Candidates: 11 crystals of space group P-42m. Target lattice parameter a: 5.66 Å, within 0.02 Å. Method: PET-OMat-S+D3(BJ) in UPET 0.3.1, one candidate at a time. The mean atomic mass of all candidates is already at hand:

```
candidate   mean atomic mass (u)
CdHg3Br8                   112.8
CdHg3Cl8                    83.1
Au2WS4                     100.9
In4SbAs2P                   95.2
AlGa2BN4                    29.2
CdHg3I8                    144.1
AlGaIn2P4                   56.3
Cd4Te2SeS                  102.0
Cu2HgI4                    119.3
AlGa2InAs4                  72.6
Hg4Te2SeS                  146.1
```

The choice is guided by earlier results for crystals of space group P-42m. There, a higher mean atomic mass usually means a larger lattice parameter a.

1. Cu2HgI4 is calculated first. It gives 6.00 Å.
2. The result exceeds the target. So the search moves to a lower mean atomic mass, picking Au2WS4 (100.9 u). The result is 5.73 Å.
3. By a linear estimate, the target lies near a mean atomic mass of 96.1 u. The next candidate is In4SbAs2P (95.2 u), the closest left. It gives 6.17 Å.
4. The rule of thumb fails for In4SbAs2P. The result moved away from the target. The mean atomic mass is only a partial guide. Since the value is too high, AlGaIn2P4 is tried next because of its lower mean atomic mass of 56.3 u. Its result is 5.65 Å.

This crystal fits the requirement. No further candidates are needed.